## The volume per atom across crystals of space group Cm and the search for a desired value

Calculations with SIESTA, using PBE, are performed candidate by candidate in order to find which of 13 crystals of space group Cm has a volume per atom of 13.94 Å³, within 0.70 Å³.

Each candidate's mean atomic mass is known from the outset and appears in the table that follows.

\begin{tabular}{lr}
\hline
candidate & mean atomic mass (u) \\
\hline
ScAl2GaSiO8 & 24.98 \\
Al3GaSb3P & 68.37 \\
Al4Sb3As & 68.52 \\
AlGa2As3N6 & 39.60 \\
Al6AsN5 & 25.57 \\
Si4Ge5Sn2C & 60.41 \\
LiCu2Ag2Cl5 & 52.70 \\
Al3GaSb3As & 73.86 \\
ZrHf5Ga2N2 & 115.11 \\
Cd2FeAgTe4 & 112.37 \\
Si2Ge3Sn3 & 78.77 \\
Al3GaSb3N & 66.24 \\
Zr4Se3S5 & 63.51 \\
\hline
\end{tabular}

The choice is guided by earlier results for crystals of space group Cm, in which the volume per atom is mostly larger where the mean atomic mass is higher.

1. The calculation for Al3GaSb3As, the first candidate, yields 28.81 Å³.
2. To lower the result, a candidate with a lower mean atomic mass is needed, and ScAl2GaSiO8 (24.98 u) is calculated next, giving 10.25 Å³.
3. Of the candidates not yet calculated, AlGa2As3N6, with a mean atomic mass of 39.60 u, lies nearest to the linear estimate of 34.70 u. It gives 14.11 Å³.

This crystal therefore meets the requirement, and the search is complete.